For MgHfTiO5 (Amm2), the goal is a minimum direct gap of 3.669 eV within 0.008 eV, and the biaxial strain in the (100) plane that gives it is sought through r2SCAN calculations in the unnamed plane-wave code. Relaxation of the crystal structures had been done beforehand with PBEsol. The available settings were limited to -3, -2, -1 and 0 %.

The first run, at 0 %, gives 3.605 eV. Starting at the edge of the range produced a result that was too low. The search therefore continues on the one remaining side with -2 %, for which the calculation gives 3.720 eV. A straight line through the last two runs reaches the target at about -1.1 %. The nearest available setting is -1 %, which gives 3.666 eV. This is within the tolerance, and the search ends after three runs.